## Finding the biaxial strain in the (001) plane that gives TiSi3O8 (P2/m) a target volume per atom

We determine the biaxial strain in the (001) plane at which TiSi3O8 (P2/m) has a volume per atom of 8.617 Å³. The tolerance is 0.007 Å³. Calculations use revTPSS as implemented in VASP 6.6.1. Calculations are available only at 0, +0.5, +1 and +1.5 %.

We start at 0 %. This gives 8.569 Å³.

The current result is too low. It is known that stretching a crystal usually gives it more volume. This points to +0.5 %, which yields 8.613 Å³. This agrees with the target within the tolerance, and the search ends.